## How the biaxial strain in the (010) plane can be chosen to give SrCu2N2 (P2/m) a set mean nearest-neighbour distance

Our aim is to find the biaxial strain in the (010) plane at which SrCu2N2 (P2/m) has a mean nearest-neighbour distance of 2.0571 Å, within 0.0008 Å. To this end we carry out a series of PBE calculations in the unnamed plane-wave code. We should keep in mind that runs are possible only at -1.5, -0.75, 0, +0.75 and +1.5 %.

We begin at −0.75 %, where the calculation yields 2.0499 Å. To correct a value that is too low, we use the fact that stretching a crystal usually moves its atoms apart. It points to 0 % as the next setting, for which we find 2.0536 Å.

The straight line through the two most recent runs crosses the target at about +0.71 %. Taking the closest available setting, +0.75 %, we find 2.0575 Å. That falls within the tolerance, so no further runs are needed, and the search is complete after three runs.